This section records a search among 10 films that contain tin for one with a surface energy of 0.455 J/m², with a tolerance of 0.040 J/m². Candidates are calculated one after another with PBE using the unnamed plane-wave code. Values of the mean nearest-neighbour distance for all candidates, obtained in earlier calculations, are collected in the table below.

\begin{tabular}{lrrr}
\hline
candidate & crystal structure & film & mean nearest-neighbour distance (Å) \\
\hline
SnO2(001) & rutile & 9.7 Å & 2.0252 \\
AuPdSn2(11-20) & P-3m1 & 4.2 Å & 2.7194 \\
Si2GeSnC2(11-20) & P3m1 & 5.3 Å & 1.9808 \\
CuAuSnBi(11-20) & P3m1 & 8.9 Å & 2.6980 \\
GeSnSb2Te5(010) & Cm & 6.2 Å & 2.8088 \\
Sn3N4(0001) & P6\_3/m & 5.2 Å & 2.0284 \\
Si2Ge3Sn6Pb(100) & C2 & 6.6 Å & 2.7092 \\
Sn4As3(10-11) & R-3m & 10.7 Å & 2.7660 \\
CuAuSn2(11-20) & P-6m2 & 8.6 Å & 2.6637 \\
AuSn(10-10) & NiAs type & 11.5 Å & 2.8415 \\
\hline
\end{tabular}

Among films that contain tin, a larger mean nearest-neighbour distance has mostly gone with a lower surface energy in earlier results, and the choice of candidates is guided by this.

The first calculation, for GeSnSb2Te5(010), yields 0.076 J/m².

That falls short, so the next candidate is CuAuSn2(11-20), with a smaller mean nearest-neighbour distance of 2.6637 Å. The calculation gives 0.679 J/m².

A linear estimate based on the last two results puts the required mean nearest-neighbour distance at about 2.7176 Å. The nearest candidate left is AuPdSn2(11-20), with 2.7194 Å, and the calculation gives 0.603 J/m².

Too high, so the search moves to a larger mean nearest-neighbour distance. Sn4As3(10-11), at 2.7660 Å, yields 0.440 J/m².

Being within the tolerance, this crystal satisfies the search, and no further candidates are examined.